### Search for a specified mean nearest-neighbour distance in crystals of space group P-6m2 that contain oxygen

Using PBE in VASP, we calculate the mean nearest-neighbour distance of 9 crystals of space group P-6m2 that contain oxygen one by one until a value of 2.101 Å, within 0.006 Å, is found.

For each candidate, the mean atomic mass is available in advance, as listed below.

```
candidate  mean atomic mass (u)
Al4AsPO3                  29.09
TaInO2                    81.94
KZn4SbO3                  52.26
KZn4BiO3                  61.96
KZn4AsO3                  47.06
Y2MnCrO6                  38.07
MgIn2SnO6                 46.86
Na2SnPbO4                 54.49
La4N2O3                   70.18
```

Earlier results for crystals of space group P-6m2 that contain oxygen link a higher mean atomic mass to a larger mean nearest-neighbour distance in most cases, and the candidates are chosen accordingly.

KZn4SbO3 is calculated first and gives a mean nearest-neighbour distance of 2.153 Å. This is above the target, so a crystal with a lower mean atomic mass is next: MgIn2SnO6, with 46.86 u. It gives 2.055 Å. A straight line through the two most recent results meets the target at a mean atomic mass near 49.39 u. The nearest remaining candidate, KZn4AsO3 with 47.06 u, gives 2.122 Å. No untried candidate has a mean atomic mass in the interval from 46.86 u to 47.06 u, which is where the results and the search rule locate the wanted crystal. The search therefore stops here. The nearest result was that of KZn4AsO3, 2.122 Å.